The question here is which of 13 crystals of three elements has a band gap of 3.638 eV, within 0.200 eV. The band gap is calculated one candidate at a time with rSCAN in GPAW. A separate method, PBE, was used to relax the crystal structures before these calculations were made.

For every candidate, the mean atomic mass is already available, as shown below.

```
candidate  structure  mean atomic mass (u)
SrCaF4        P4/mmm                 33.95
GaTlBi2       P4/mmm                173.02
ZnSiO3           R32                 28.29
Si6GeSn        P-42m                 44.98
In2CdSe4         I-4                 93.99
Tl3Br2Cl       P-6m2                134.73
Au4Si3Ge3      P-6m2                109.00
Li8ZrO6          R-3                 16.18
TaCu3S4        P-43m                 62.48
K2TeCl6        Fm-3m                 46.50
Zn2CdS3       Cmc2_1                 56.56
CrFe3O6           R3                 31.55
Si5GeN8         R-3m                 23.22
```

Earlier results for crystals of three elements show that those with a higher mean atomic mass mostly have a lower value of the band gap. This was used to guide the choice of candidates.

The first candidate is Si6GeSn, and its band gap comes out as 0.328 eV.

Since the result is below the target, a crystal with a lower mean atomic mass is chosen next. This is Li8ZrO6, whose mean atomic mass is 16.18 u, and it gives 5.447 eV.

The last two results give a straight line. The target lies at a mean atomic mass of about 26.36 u. Of the candidates left, ZnSiO3 is closest (28.29 u). It gives 3.674 eV.

With this value inside the tolerance, this crystal is the one that was looked for.